# Finding the share of Hf replaced by Zr that gives HfB2 (P6/mmm) a chosen lattice parameter c

For HfB2 (P6/mmm), the lattice parameter c is to reach 3.4703 Å, within 0.0030 Å. The share of Hf replaced by Zr needed for this is found with PBEsol calculations in VASP. The calculations cover only the settings 0, 33.3, 66.7 and 100 %.

At 0 %, the first run gives 3.4508 Å. Too low a result at the end of the range leaves only one direction open. The first run gave such a result. The next run therefore uses 66.7 %. It yields 3.4903 Å. A linear estimate from the last two runs puts the target near 33 %. The closest available setting is 33.3 %, which gives 3.4705 Å. The result is close enough to the target. The search took three runs.